Which of 12 crystals that contain sulfur has a band gap of 1.50 eV, within 0.09 eV? The band gap is calculated with AM05 in Elk, one candidate at a time. Lattice parameters and atomic positions were fixed at the values from a PBEsol relaxation.

The mean atomic mass of each candidate is known in advance:

```
candidate	mean atomic mass (u)
Pb3SeS2 (Immm)	127
Be4TeS3 (P-43m)	32
MgCd3SeS3 (R3m)	67
CdS (zinc blende)	72
GeSnS2 (P4/mmm)	64
ZnS (wurtzite)	49
AgAuS (Cmcm)	112
ZrS (rock salt)	62
ZnHgSeS (P3m1)	94
CdPbS2 (Pmmn)	96
CaS (rock salt)	36
Zn2SeS (P3m1)	60
```

The search draws on a trend seen earlier for crystals that contain sulfur: a higher mean atomic mass mostly comes with a smaller band gap. Candidate 1, Pb3SeS2, yields 0.24 eV. To bring the value up, ZnHgSeS is chosen for its lower mean atomic mass of 94 u. It yields 0.29 eV. That is too low, so a crystal with a lower mean atomic mass comes next: Zn2SeS, with a mean atomic mass of 60 u. It gives 1.52 eV. This is the crystal the search was looking for.